Problem: which of 12 crystals that contain magnesium has a band gap of 3.64 eV, within 0.10 eV? The band gap is calculated with LDA+U in the unnamed code, one candidate at a time.

Given data: the volume per atom of every candidate, taken from earlier calculations.

```
candidate                  volume per atom (Å³)
MgZnSn6O8 (P1)                            16.38
Mg2SeS (P3m1)                             23.54
MgCdTe2 (Pmc2_1)                          32.61
MgTiO3 (cubic perovskite)                 10.81
SrMgTi2O6 (Fm-3m)                         11.19
La2MgHfO6 (R-3)                           12.50
La2MgTiO6 (R-3)                           11.66
La2MgGeO6 (R-3)                           11.27
Mg4Se3S (R3m)                             24.41
La2MgSiO6 (R-3)                           10.62
MgSn3O4 (P-1)                             16.36
MgO (rock salt)                            8.99
```

To choose the next candidate, use the trend seen earlier for crystals that contain magnesium: those with a larger volume per atom mostly have a smaller band gap.

Candidate one, MgSn3O4, has a band gap of 0.98 eV. That is too low, so a crystal with a smaller volume per atom comes next: MgO, with a volume per atom of 8.99 Å³. It gives 5.03 eV. By a linear estimate from the last two results, the target lies at a volume per atom near 11.52 Å³. Closest among the rest is La2MgTiO6, at 11.66 Å³, which gives 3.62 eV. That matches the target of 3.64 eV, and the search stops after three runs.